The task is to find, among 10 crystals that contain antimony, the one with a net spin moment per atom of 0.69 μB within 0.04 μB. Calculations with PBE in SIESTA treat the candidates one by one. A separate method, PBEsol, supplies the relaxed crystal structures used here. The following table gives the density of states near the Fermi level of each candidate from earlier calculations.

```
candidate     structure  DOS within 0.2 eV of the Fermi level (states/eV per atom)
MnNiSb     half-Heusler                                                      0.236
FeNiSbCl           P3m1                                                      0.711
LaRu2SbO6           R32                                                      0.538
BaRu2Sb2S        P4/mmm                                                      0.821
Fe3Ag3Sb2          P4mm                                                      0.486
MnNi2Sb         Heusler                                                      0.542
LaFe2SbO6           R32                                                      0.520
CrSb2              Pnnm                                                      0.557
MnPtSb     half-Heusler                                                      0.271
FeNiSbBr           P3m1                                                      1.271
```

Earlier results for crystals that contain antimony show that those with a higher density of states near the Fermi level mostly have a smaller net spin moment per atom. This guides the choice of candidates.

A calculation for MnNi2Sb, the first candidate, gives a net spin moment per atom of 0.99 μB. Too high. A candidate with a higher density of states near the Fermi level follows, namely FeNiSbCl at 0.711 states/eV per atom, and yields 0.60 μB. A straight line through the last two results puts the target at a density of states near the Fermi level of about 0.672 states/eV per atom. Among the remaining candidates, CrSb2 comes nearest (0.557 states/eV per atom) and gives 0.67 μB. This crystal meets the target of 0.69 μB, so no further candidate follows.